Question: at which strain along [010] under uniaxial stress does the mean nearest-neighbour distance of TiWO4 (Cmmm) reach 1.9808 Å, within 0.0003 Å? Calculations with PBEsol in SIESTA answer it. Runs can be made only at 0, +1, +2 and +3 %. Settings in between cannot be run.

The first run is at 0 %. It gives 1.9687 Å. Because stretching a crystal usually moves its atoms apart and the current value is too low, the next setting to try is +2 %. This yields 1.9802 Å.

Right direction, too short a step. So +3 % is next. Result: 1.9810 Å. This lies within the tolerance. The search ends.